A search for a wanted density of states near the Fermi level among crystals that contain titanium

The question is which of 9 crystals that contain titanium has a density of states near the Fermi level of 0.44 states/eV per atom, within 0.04 states/eV per atom. The density of states near the Fermi level is calculated for one candidate at a time, with PBE in Elk. The structures used here were not relaxed with the same method. Their relaxation had been done with PBEsol.

The table below lists the mean atomic mass of each candidate. These values are already known.

| candidate | mean atomic mass (u) |
|---|---|
| TiAl3 (I4/mmm) | 32.20 |
| TiTaPb2O6 (P4/mmm) | 73.92 |
| Ti3NbSi4 (Pmmm) | 43.61 |
| Ti3Ga2Ni3B (Amm2) | 52.22 |
| TiAs (rock salt) | 61.39 |
| Ti2W3 (I4/mmm) | 129.45 |
| TiC (P6_3/mmc) | 29.94 |
| Ti2Ni (antifluorite) | 51.48 |
| TiMoH (Cm) | 48.27 |

Earlier results for crystals that contain titanium help here. In them, mean atomic mass and density of states near the Fermi level mostly increase together. The choice of candidate follows from this.

1. The search begins with TiMoH, which gives 0.73 states/eV per atom.
2. This is above the target. A lower mean atomic mass should help. TiC has a mean atomic mass of 29.94 u, and its result is 0.13 states/eV per atom.
3. A linear estimate suggests a mean atomic mass of about 39.41 u. No remaining candidate is closer to this than Ti3NbSi4, at 43.61 u. The calculation gives 0.58 states/eV per atom.
4. Drawing a straight line through the two latest results gives a mean atomic mass of about 39.36 u. The nearest candidate left is TiAl3, with a mean atomic mass of 32.20 u. Its result is 0.43 states/eV per atom.

This is within the tolerance of the target. This crystal is the one we were looking for.